We wish to determine the biaxial strain in the (001) plane for which MoSi2 (I4/mmm) has a density of 6.28 g/cm³, allowing a tolerance of 0.02 g/cm³. Each trial is a calculation with PBE, carried out in SIESTA. The admissible settings for a run are -2, -1, 0, +1 and +2 %. No other values can be treated.

A first calculation at 0 % gives a value of 6.17 g/cm³. Because stretching a crystal usually lowers its density, a result that is too low tells us on which side of the current setting to look. The next run uses −1 % and yields 6.27 g/cm³. The result is within the tolerance, so the target of 6.28 g/cm³ is met and no further runs are needed.